The aim is to find the biaxial strain in the (0001) plane at which the effective hole mass of MgZrGe2O5 (P3m1) reaches 4.0 mₑ, within 0.1 mₑ. This is determined with r2SCAN calculations in VASP. The calculations used crystal structures relaxed with r2SCAN+rVV10. Runs are available at -0.75, 0, +0.75 and +1.5 % and at no intermediate or further settings.

The run at 0 % is the first and gives 4.3 mₑ. Too high a value was obtained. With only one run the direction is unknown, so a second one is done at +1.5 %. It gives 4.0 mₑ. This is within the tolerance, so the search ends after two runs.